### Setting the volume per atom of Sc3InN4 (Pm-3m) through the pressure

For Sc3InN4 (Pm-3m), find the pressure that gives a volume per atom of 11.42 Å³, within 0.05 Å³. Method r2SCAN, program unnamed. Choice of setting is restricted to 0, 5, 10, 15 and 20 GPa.

First run at 0 GPa: 11.72 Å³.

Because pressure lowers the volume per atom and the current value is too high, 10 GPa is tried next. It gives 11.21 Å³.

A straight line through the last two runs reaches the target near 5.9 GPa. The nearest available setting is 5 GPa, which gives 11.45 Å³.

The target of 11.42 Å³ is met within tolerance, so the search stops here.